We look for the pressure that brings the lattice parameter b of Nb6PbS16 (Amm2) to 12.39 Å, within 0.01 Å, calculating each setting with PBEsol in the unnamed plane-wave code. The settings available for the runs are 0, 1, 2 and 4 GPa, and no others.

First setting: 0 GPa. Result: 12.60 Å. Because pressure usually shortens the lattice parameters and the current value is too high, the next setting to try is 2 GPa. This yields 12.48 Å. The linear estimate from the last two runs puts the target near 3.5 GPa. We run at 4 GPa, the closest setting available, and get 12.39 Å. That is within the tolerance, and the search ends after three runs.

All runs so far are collected in the following table, in chronological order.

```
pressure (GPa),b (Å)
0,12.60
2,12.48
4,12.39
```